Determination of the strain along [001] under uniaxial stress at which La3Al2FeO9 (P4/mmm) reaches a target volume per atom

Target: volume per atom of La3Al2FeO9 (P4/mmm) equal to 10.80 Å³, tolerance 0.01 Å³. Variable: strain along [001] under uniaxial stress. Method: PBEsol. Program: GPAW. Runs are available only at the following settings: -2, -1, 0, +1 and +2 %.

The initial calculation at 0 % yields 10.90 Å³. Because stretching a crystal usually gives it more volume, and the value obtained so far is too high, the search moves to -2 %. This run gives 10.80 Å³. This value lies within the tolerance around the target of 10.80 Å³, so the search stops here.